We want the biaxial strain in the (10-10) plane at which Al2GaN3 (P3m1) has a band gap of 3.028 eV. A deviation of up to 0.020 eV is acceptable. The calculations use PBE+D3(BJ) in ABINIT. The geometries used here come from an earlier relaxation with PBEsol. Only the settings -0.75, 0, +0.75 and +1.5 % are available for the calculations.

At 0 %, the calculation gives 2.981 eV. The result is below the target. To learn which way the value moves, we run at +1.5 %. This gives 2.713 eV. The value moved away from the target. So the next run is at -0.75 %, in the opposite direction. The result is 3.030 eV. The value matches the target within the tolerance. The search is complete after three runs. A finer estimate by interpolation puts exactly 3.028 eV at about -0.719 %.